**A search over the biaxial strain in the (001) plane for a target density of CeO2 (fluorite)**

This search targets a density of 7.20 g/cm³ (within 0.01 g/cm³) for CeO2 (fluorite) by varying the biaxial strain in the (001) plane. All runs use r2SCAN in VASP. For this question I was limited to -2.4, -1.6, -0.8 and 0 %.

My first run, at 0 %, gives 7.12 g/cm³. At this point my result was too low. It is known that stretching a crystal usually lowers its density, so the next setting I chose was -1.6 %, and it yielded 7.28 g/cm³. Following a straight line through the last two runs, the target should lie near -0.80 %. The nearest available setting, -0.8 %, gives 7.20 g/cm³. This is close enough to 7.20 g/cm³ to meet the tolerance, and I stopped there.

The table below lists all runs described above, in the order in which I performed them.

<table>
<tr><th>strain (%)</th><th>density (g/cm³)</th></tr>
<tr><td>0</td><td>7.12</td></tr>
<tr><td>-1.6</td><td>7.28</td></tr>
<tr><td>-0.8</td><td>7.20</td></tr>
</table>